Which share of Ti replaced by Nb brings the volume per atom of TiH2 (fluorite) to 7.59 Å³? We accept anything within 0.03 Å³. To find out, we run MS2 in VASP. The catch is that runs exist for 0, 25, 50, 75 and 100 % and for nothing in between.

We start at 100 %. The result is 7.75 Å³.

With the extreme setting yielding an excessive value in the first run, the remaining candidates all lie on a single side. The subsequent calculation at 75 % returns 7.59 Å³.

This is close enough to 7.59 Å³. We are done, after two runs.